Target: a surface energy of 0.539 J/m², within 0.040 J/m². Candidates: 8 films with (10-10) faces that contain tin. Each is calculated in turn with LDA, using VASP 6.6.1. Earlier calculations give the mean nearest-neighbour distance of each candidate:

```
candidate	crystal structure	film	mean nearest-neighbour distance (Å)
LiCu2Sn(10-10)	P6_3/mmc	3.6 Å	2.4300
CoSn(10-10)	P6/mmm	10.5 Å	2.5156
AgAuSn2(10-10)	P-3m1	3.7 Å	2.6863
Mg2Sn(10-10)	P-62m	4.9 Å	2.9671
LiAuSn2(10-10)	P-3m1	3.7 Å	2.6231
MgSn2Br6(10-10)	P-31m	12.2 Å	2.6847
CuPtSn2(10-10)	P-3m1	14.1 Å	2.6113
CuSn(10-10)	NiAs type	3.5 Å	2.5074
```

Since earlier results for films with (10-10) faces that contain tin mostly pair a larger mean nearest-neighbour distance with a lower surface energy, the search is guided by the mean nearest-neighbour distance. The first candidate is AgAuSn2(10-10). Its surface energy comes out as 0.705 J/m². Too high, so next a crystal with a larger mean nearest-neighbour distance: Mg2Sn(10-10), at 2.9671 Å. It gives 0.555 J/m². That is the crystal we were looking for, found after two runs.